Target: a minimum direct gap of 5.693 eV for La2MgSiO6 (R-3), within 0.030 eV. The setting varied is biaxial strain in the (0001) plane, and the minimum direct gap is calculated with HSE06 using VASP 6.6.1. Runs are available only at -3.6, -2.4, -1.2 and 0 %.

First, at 0 %: 5.784 eV.
Too high at the extreme setting means every candidate left lies on one side of it. The next run uses -2.4 % and returns 5.434 eV.
Next, -1.2 %, between -2.4 % and 0 %, where the target must lie. It returns 5.678 eV.
That is within tolerance of the target, so the search stops here.